Of 12 films with (10-10) faces, one is sought whose surface energy is 1.870 J/m², within 0.080 J/m². Runs use r2SCAN in VASP 6.6.1, one candidate after another.

Earlier calculations give the mean nearest-neighbour distance of each candidate, as listed below.

| candidate | crystal structure | film | mean nearest-neighbour distance (Å) |
|---|---|---|---|
| Cd3TeSe2(10-10) | P6_3mc | 3.8 Å | 2.62 |
| MgZnO2(10-10) | R-3m | 4.3 Å | 1.89 |
| ZnTe(10-10) | P6_3mc | 3.7 Å | 2.57 |
| ZrV2N3(10-10) | P-3m1 | 7.8 Å | 1.98 |
| AlN(10-10) | P6_3/mmc | 14.3 Å | 1.89 |
| MgZn3Cd2S6(10-10) | P31m | 17.6 Å | 2.36 |
| Nb6C5N(10-10) | P-31m | 13.8 Å | 2.17 |
| ScAgGe(10-10) | P-62m | 7.9 Å | 2.68 |
| ZnSe(10-10) | wurtzite | 7.0 Å | 2.38 |
| CoCuSn2(10-10) | P-3m1 | 3.4 Å | 2.56 |
| CdSe(10-10) | wurtzite | 11.4 Å | 2.61 |
| CaAs(10-10) | P-62m | 18.0 Å | 2.79 |

Earlier results suggest a rule for films with (10-10) faces. Those with a larger mean nearest-neighbour distance mostly show a lower surface energy, and the next candidate is picked accordingly. First candidate: ZnSe(10-10). It gives 0.370 J/m². The result falls short. Choosing a smaller mean nearest-neighbour distance leads to MgZnO2(10-10) (1.89 Å), which gives 2.172 J/m². A straight line through the last two results puts the target at a mean nearest-neighbour distance of about 1.97 Å. Of those left, ZrV2N3(10-10) comes nearest (1.98 Å) and gives 1.894 J/m². This is the crystal that was looked for, so the search ends here.